We look for the biaxial strain in the (0001) plane that brings the mean nearest-neighbour distance of Si6GeC (R3) to 2.1271 Å. A deviation of 0.0020 Å is allowed. The method is PET-OMat-S, in UPET. The choice of setting is limited to -3, -2, -1 and 0 %.

The first run is at 0 %. It gives 2.1331 Å. At this point the value is too high. The next setting follows from a known fact: stretching a crystal usually moves its atoms apart. So we take -1 %. This gives 2.1228 Å. No available setting hits 2.1271 Å. It lies between the results for -1 % and 0 %, and both are outside the tolerance. The best is -1 %, with 2.1228 Å. A straight line between the two results gives about -0.6 %.